The question considered here is the pressure at which BaS (rock salt) attains a minimum direct gap of 2.004 eV, with a tolerance of 0.004 eV. Calculations with PBEsol+SOC, carried out in Elk, are used to answer it. Prior to these calculations, the structures had been relaxed with PBEsol. Calculations are available only at 0, 0.5, 1 and 1.5 GPa.

Starting at 0 GPa, the calculation gives 2.035 eV. A value that is too high at the very edge of the range leaves only one direction open. Accordingly, 1 GPa is tried next, with a result of 1.980 eV. A straight line through the two most recent results suggests the target near 0.56 GPa. The closest available setting is at 0.5 GPa, and there the value is 2.007 eV. This is within the tolerance of the target, and the search ends here.